We search 11 crystals that contain chromium for a volume per atom of 20.3 Å³, within 0.3 Å³, calculating one candidate at a time with PBE in VASP.

Each candidate's mean atomic mass is already available, as listed here.

| candidate | mean atomic mass (u) |
|---|---|
| TiCrO4 (Cmmm) | 27.3 |
| TiCrSi4 (P2) | 35.4 |
| CrFe2Ni (P4mm) | 55.6 |
| Cr3Ga4Ni9 (Pm-3m) | 60.2 |
| CrWB8 (C2/m) | 32.2 |
| LuCr4Cd8 (I4/mmm) | 98.6 |
| Hf3Mn2Cr (Fd-3m) | 116.2 |
| DyCr2Fe10 (Immm) | 63.5 |
| YCrO3 (Pnma) | 37.8 |
| ErY3Cr16P4 (P6/mmm) | 57.9 |
| Sm2Cr7C3 (Cmmm) | 58.4 |

Among crystals that contain chromium, a higher mean atomic mass has mostly gone with a larger volume per atom in earlier results, and the search uses this.

First comes TiCrSi4, whose volume per atom is 13.0 Å³.

Too low. The next candidate should have a higher mean atomic mass, so we take LuCr4Cd8 (98.6 u). Its result is 20.5 Å³.

Its value matches the target of 20.3 Å³ within the tolerance, so this is the crystal the search looked for.